Calculations with r2SCAN in the unnamed plane-wave code are used to search 12 crystals of space group Immm for a density of states near the Fermi level of 1.08 states/eV per atom, within 0.04 states/eV per atom. One candidate is calculated at a time. Known values of the mean atomic mass for the candidates are as follows.

| candidate | mean atomic mass (u) |
|---|---|
| Sr2CuO3 | 47.8 |
| AuPd2 | 136.6 |
| AlRu3 | 82.5 |
| Ba2CuO3 | 64.4 |
| Ca2CuO3 | 31.9 |
| Cu4Pt | 89.9 |
| TiNb2N3 | 45.9 |
| HfTi2C3 | 51.7 |
| WB4 | 45.4 |
| ZrTi2C3 | 37.2 |
| YCr2B6 | 28.6 |
| Rh2Ir | 132.7 |

Within crystals of space group Immm, earlier results show a higher density of states near the Fermi level for most of those with a higher mean atomic mass. This serves as a guide in choosing among the candidates.

Starting with Ca2CuO3, the calculation yields a density of states near the Fermi level of 0.11 states/eV per atom.

To raise the result, the next crystal has a higher mean atomic mass: Rh2Ir, at 132.7 u. Its calculation gives 1.07 states/eV per atom.

This crystal meets the target of 1.08 states/eV per atom within the tolerance and is the one sought.